Among 10 crystals with the wurtzite structure, one with a Young's modulus of 314.55 GPa, within 20.00 GPa, was to be found. Candidates were calculated one at a time with rev-vdW-DF2 in VASP 6.6.1. Listed below is the mean nearest-neighbour distance of each candidate, taken from earlier calculations.

| candidate | mean nearest-neighbour distance (Å) |
|---|---|
| CdO | 2.2098 |
| CdSe | 2.6639 |
| InN | 2.1726 |
| BP | 1.9601 |
| BN | 1.5645 |
| CdTe | 2.8427 |
| ZnO | 1.9886 |
| AlN | 1.8964 |
| AlSb | 2.6837 |
| SiC | 1.8900 |

Among crystals with the wurtzite structure, earlier results indicate that the Young's modulus is mostly lower where the mean nearest-neighbour distance is larger. This served as a guide in the search. The first calculation was done for CdTe and gave a Young's modulus of 32.87 GPa. Too low, so the search moved to a smaller mean nearest-neighbour distance, choosing CdO at 2.2098 Å. It gave 44.41 GPa. To bring the result up, SiC was taken next, as its mean nearest-neighbour distance of 1.8900 Å is smaller. It gave 433.15 GPa. By a linear estimate through the last two results, the target lies at a mean nearest-neighbour distance of about 1.9876 Å. Among the remaining candidates, ZnO is closest, at 1.9886 Å, and gave 110.44 GPa. From a straight line through the last two results, a mean nearest-neighbour distance of about 1.9262 Å would be needed. AlN, with 1.8964 Å, is the closest of those left and gave 304.91 GPa. The target of 314.55 GPa is met within the tolerance, so this crystal is the one that was sought.